At which strain along [0001] under uniaxial stress does the mean nearest-neighbour distance of GaInSbAs (R3m) reach 2.5650 Å, within 0.0020 Å? Runs with revTPSS in VASP answer this. The available settings are 0, +1.5, +3 and +4.5 %. No other setting can be run.

A first run at 0 % yields 2.5550 Å. It is known that stretching a crystal usually moves its atoms apart. Because the current value is too low, the next run used +3 % and obtained 2.5773 Å. A straight line through the last two runs reaches the target at about +1.3 %. The nearest available setting, +1.5 %, gives 2.5661 Å. That result is within the tolerance, and the search stops after three runs.

Each run mentioned above appears in the table below, listed in the order it was made.

| strain (%) | mean nearest-neighbour distance (Å) |
|---|---|
| 0 | 2.5550 |
| 3 | 2.5773 |
| 1.5 | 2.5661 |